## Identifying a crystal with the required band gap among crystals that contain oxygen

The aim is to identify which of 12 crystals that contain oxygen has a band gap of 6.6 eV, within 0.2 eV. The band gap is calculated for one candidate at a time, using PBE0@PBE in GPAW. Prior to these calculations, all structures were relaxed with PBEsol.

The table below gives the known mean atomic mass of every candidate.

\begin{tabular}{lrr}
\hline
candidate & structure & mean atomic mass (u) \\
\hline
MgCdO2 & P-4m2 & 42.2 \\
BaSrZr2O6 & I-42m & 50.3 \\
LiClO3 & Pnma & 18.1 \\
CsClO4 & P4\_2/nmc & 38.7 \\
LiNbO3 & R3c & 29.6 \\
BaZr2SnO6 & Pmm2 & 53.4 \\
Si3GeO8 & Pmmm & 23.7 \\
GeSn3O8 & I-42m & 46.4 \\
Li8GeO6 & R-3 & 14.9 \\
Cs2TaNbO6 & Fm-3m & 63.6 \\
ZnCdS2O8 & Amm2 & 30.8 \\
Sr2Ca2Al6O13 & Fmm2 & 27.2 \\
\hline
\end{tabular}

Previous calculations on crystals that contain oxygen show a tendency for the band gap to be smaller when the mean atomic mass is higher. This tendency informs the choice of the next candidate.

The first candidate is MgCdO2, whose band gap comes out as 3.2 eV. Since the result falls short of the target, the next candidate should have a lower mean atomic mass. Li8GeO6, at 14.9 u, is selected and yields 6.7 eV. This crystal is therefore the one sought, and the search ends after two runs.